### The maximum zone-centre phonon frequency without LO shift of crystals that contain germanium and a search for a target value

This search covers 9 crystals that contain germanium. The target maximum zone-centre phonon frequency without LO shift is 640 cm⁻¹, with a tolerance of 20 cm⁻¹. One candidate at a time is calculated with PBE+D3(BJ), using CP2K.

The table below gives the bulk modulus for each candidate. These values come from earlier calculations.

| candidate | bulk modulus (GPa) |
|---|---|
| Ba3Ge2 (P4_32_12) | 29.9 |
| Ge3C (P3m1) | 82.7 |
| SiGe9 (I-4m2) | 62.8 |
| CdGeCl6 (R3) | 16.6 |
| GePb2C (P-4m2) | 49.9 |
| RbGeIBr2 (P4/mmm) | 24.2 |
| SrCaGe2O6 (P4/mmm) | 160.7 |
| GeSn2Se6 (C2/m) | 33.6 |
| SrGe2PbO6 (P4/mmm) | 151.6 |

Earlier results for crystals that contain germanium help here. In them, bulk modulus and maximum zone-centre phonon frequency without LO shift mostly increase together. The choice of candidate follows from this.

The search begins with GePb2C, which gives 413 cm⁻¹.

The result is too low. The search moves to a higher bulk modulus. The next candidate is Ge3C, at 82.7 GPa. It yields 637 cm⁻¹.

This crystal meets the target within the tolerance. No further candidates are needed.